The question is which of 17 crystals that contain indium has a mean nearest-neighbour distance of 3.576 Å, within 0.030 Å. The mean nearest-neighbour distance is calculated with PBE+rVV10L in VASP, one candidate at a time. The mean atomic mass of each candidate, known in advance, is listed here.

```
candidate   structure  mean atomic mass (u)
In3Sb2As         Imm2                110.48
La3In      Cu3Au type                132.89
NaInO          P4/mmm                 51.27
In2SbAs           R3m                106.58
In2AuSb3         Imm2                131.98
Al3InN4         Pm-3m                 31.47
YGaInN3          P3m1                 52.58
InAs        rock salt                 94.87
InP         rock salt                 72.90
InCu          WC type                 89.18
InAlN2           P3m1                 42.45
ZnCrInFe         P4mm                 72.01
GaInSb2          C222                107.02
Ti3InN4         Pm-3m                 39.31
LiLu4InS8       F-43m                 77.01
InAg          WC type                111.34
LiInSe2          R-3m                 69.93
```

Looking at earlier results for crystals that contain indium, the ones with a higher mean atomic mass mostly show a larger mean nearest-neighbour distance, so the mean atomic mass serves as a guide in the choice.

1. Starting with In2AuSb3, the result is 2.740 Å.
2. To bring the value up, the next candidate needs a higher mean atomic mass. That is La3In, with 132.89 u, which gives 3.564 Å.

So this crystal is the one, found after two runs.